To find which of 13 crystals of space group Pm-3m reaches a linear thermal expansion coefficient at 300 K of 39 ×10⁻⁶/K (within 1 ×10⁻⁶/K), I calculated candidates one after the other using PBEsol in Quantum ESPRESSO. From calculations done before, the shear modulus of each candidate is as follows:

\begin{tabular}{lr}
\hline
candidate & shear modulus (GPa) \\
\hline
Zr3NbC4 & 187.22 \\
LiAg3Br4 & 11.85 \\
SrPb3Te4 & 23.04 \\
KNa3F4 & 25.26 \\
NiIr3Si8 & 46.80 \\
Hf3NbC4 & 202.65 \\
CaMg3S4 & 49.31 \\
Rb4BrCl3 & 7.96 \\
Ti3NbC4 & 203.47 \\
Ca4Se3S & 36.59 \\
ZrTi3N4 & 185.75 \\
Li4BrCl3 & 22.10 \\
Sr3SbN & 41.20 \\
\hline
\end{tabular}

To choose, I relied on what earlier results show for crystals of space group Pm-3m: where the shear modulus is higher, the linear thermal expansion coefficient at 300 K is mostly smaller. Starting with SrPb3Te4, I got a linear thermal expansion coefficient at 300 K of 22 ×10⁻⁶/K. To bring the value up, I chose Rb4BrCl3, with a lower shear modulus of 7.96 GPa, and it gave 39 ×10⁻⁶/K. This one fits, and the search ended after two runs.